PBEsol calculations in VASP 6.6.1 locate the biaxial strain in the (110) plane that gives CsRb2ScF6 (I4/m) a minimum direct gap of 6.37 eV, within 0.01 eV. The setup permits calculations at -2.4, -1.2, 0, +1.2 and +2.4 % and at no other settings.

At 0 %, the first run yields 6.30 eV. That is too low, and one run does not show which way to go, so the second run uses -2.4 %. It gives 6.37 eV. That meets the target of 6.37 eV within the tolerance, and the search stops.